The task is to locate the strain along [1-100] under uniaxial stress for which the volume per atom of HfAlNi (P-62m) equals 15.173 Å³, with a tolerance of 0.005 Å³. All runs use PBEsol in VASP. Runs can be carried out at -3.6, -2.4, -1.2 and 0 %, and at no other settings.

At 0 %, the initial calculation yields 15.203 Å³.
Given that stretching a crystal usually gives it more volume, and that the present value is too high, the setting -1.2 % follows. Its result is 15.174 Å³.
The result is close enough to the target value of 15.173 Å³, so the search ends after two runs.